GaN (zinc blende): adjusting biaxial strain in the (110) plane to reach a required static permittivity

Problem: determine the biaxial strain in the (110) plane that gives GaN (zinc blende) a static permittivity of 10.06 ± 0.06. Method: r2SCAN, as run in the unnamed code. The setting can take only the values -1.2, 0, +1.2 and +2.4 %, and each run uses one of these.

The search starts at 0 %. The result there is 9.95. This is too low. One run does not show which direction to take, so a second run is made at -1.2 %, giving 9.71.

The last step went the wrong way. The next run is therefore on the other side, at +2.4 %, and gives 10.60. The results at 0 % and +2.4 % bracket the target. A run at +1.2 %, between them, gives 10.25. The target of 10.06 falls between the results of two adjacent settings, 0 % and +1.2 %. Both miss the tolerance. The nearer result belongs to 0 % and is 9.95. On a straight line between the two results, the target is reached at about +0.4 %.